The Grüneisen parameter of ZrH2 (I4/mmm) should reach 1.253, within 0.006. The share of Zr replaced by Ti needed for this is found by PBEsol calculations in Quantum ESPRESSO. Runs can be made at 0, 25, 75 and 100 % and at no other settings.

Starting at 100 %, the result is 1.130.

With the value of the first run too low at the extreme setting, the search can proceed in one direction only. It continues with 25 %, giving 1.227.

A straight line through the last two runs reaches the target at about 5 %. The nearest available setting, 0 %, gives 1.250.

With the target of 1.253 met within tolerance, no further run is needed. The search took three runs.